For BiSCl (Pnma), the question is at which share of S replaced by Se the band gap reaches 1.695 eV, within 0.002 eV. Calculations with PBE+D3(BJ) in Quantum ESPRESSO answer it one run at a time. The calculations can only be carried out at a fixed set of settings, namely 0, 25, 50, 75 and 100 %.

We begin at 0 %, which gives 1.787 eV.

The first run already used a setting at one end of the available range, and its result came out too high. That leaves only settings on one side to try, so the next run uses 25 %. It gives 1.713 eV.

The result has moved toward the target but has not reached it, so we continue to 50 % and get 1.698 eV.

Still short of the target, we push on to 75 %. The run there yields 1.694 eV.

With this, the target of 1.695 eV is met within the tolerance, and no further runs are needed.